## Screening crystals that contain aluminium by band gap

Among 13 crystals that contain aluminium, I looked for one with a band gap of 2.4 eV, within 0.1 eV, calculating one at a time with r2SCAN in GPAW. Here is the mean nearest-neighbour distance for each candidate, taken from earlier calculations:

| candidate | structure | mean nearest-neighbour distance (Å) |
|---|---|---|
| AlGa4InAs6 | P3m1 | 2.48 |
| Y2Sc2AlInN6 | Cm | 2.23 |
| Al3As2N | Imm2 | 2.10 |
| YAl3 | Cu3Au type | 3.00 |
| Al6Cu2Rh | P2/m | 2.51 |
| AlBAs2 | P-3m1 | 2.42 |
| Al3GaSb4 | Pm | 2.66 |
| AlIn3O6 | R3 | 2.00 |
| AlTlTe2 | I4/mcm | 2.84 |
| Al4CuPt | P4/mmm | 2.53 |
| Al2AgAsSe2 | I-4m2 | 2.47 |
| CaAl6 | Pm-3m | 2.73 |
| ScAlP2 | P3m1 | 2.42 |

Among crystals that contain aluminium, a larger mean nearest-neighbour distance has mostly gone with a smaller band gap in earlier results. That steered which candidate I picked next. The first candidate was ScAlP2, and its band gap came out as 2.0 eV. To bring the value up, I chose Y2Sc2AlInN6, with a smaller mean nearest-neighbour distance of 2.23 Å, and it gave 1.2 eV. Contrary to the rule of thumb, Y2Sc2AlInN6 ended up further from the target, so other things besides the mean nearest-neighbour distance matter too. To bring the value up, I chose AlIn3O6, with a smaller mean nearest-neighbour distance of 2.00 Å, and it gave 2.4 eV. That matches the target of 2.4 eV, so the search among the crystals ended here after three runs.